## Which of the crystals of space group P-1 has the wanted mean nearest-neighbour distance

The target is a mean nearest-neighbour distance of 3.040 Å, within 0.060 Å, among 12 crystals of space group P-1. Each candidate's mean nearest-neighbour distance is calculated in turn with PBE in VASP. The table gives the known mean atomic mass of each candidate.

```
candidate    mean atomic mass (u)
NaLiAg8Cl10                 62.37
HfNF                        70.50
Ag2CO3                      45.96
RbInBP2HO9                  27.87
CsRbLu2Se4                 110.53
Bi3AsO7                     73.99
HfSi2SnO8                   40.11
Bi3SbO7                     78.24
Ca8SbAsP2I4                 67.93
MgMoH2O5                    22.47
Te3SeO12                    40.86
AlInAg2O4                   52.69
```

For crystals of space group P-1, earlier results show a larger mean nearest-neighbour distance mostly in those with a higher mean atomic mass. The search follows this. MgMoH2O5 comes first. The calculation gives 1.542 Å. Below the target. Bi3SbO7 has a higher mean atomic mass, 78.24 u, and gives 2.094 Å. Since the value is too low, the next choice is CsRbLu2Se4, whose mean atomic mass is higher at 110.53 u. The result is 3.010 Å. This crystal is the one being sought, so the search ends after three runs.